We want a crystal with a minimum direct gap of 3.090 eV, within 0.100 eV, from a list of 12 crystals of four elements. Method: PBE0, program: VASP, one candidate per run. Structures come from an earlier relaxation with r2SCAN.

The candidates with their known mean atomic mass:

```
candidate   structure  mean atomic mass (u)
AlGa2InSb4       P3m1                  96.0
AlIn5As5P          Pm                  83.9
SrCaTi2O6        Amm2                  31.9
AlGaAsP            Cm                  50.7
Sr2ScNbO6      P4/mmm                  40.9
La2Al3BiO9      P-3m1                  47.4
Sc6AlInN8        C2/m                  32.7
ScInCu2O4        P2/m                  43.9
ZnCd5SeS5        P31m                  72.2
Pb4Te2SeS        P3m1                 149.4
Cs2SrV4O12     P4/mmm                  39.4
GaSbTeS2         Imm2                  76.6
```

For crystals of four elements, past results show mean atomic mass and minimum direct gap mostly moving in opposite directions: a higher mean atomic mass, a smaller minimum direct gap. That steers the search.

SrCaTi2O6 goes first and gives 4.650 eV. The last result is above the target, so the search moves to a higher mean atomic mass. ZnCd5SeS5, with 72.2 u, gives 2.866 eV. That falls short. Trying a lower mean atomic mass with La2Al3BiO9 (47.4 u) gives 5.157 eV. Since the value exceeds the target, the next candidate is AlGaAsP, whose mean atomic mass is higher at 50.7 u. Its result is 3.051 eV. This is the crystal we were looking for, found after four runs.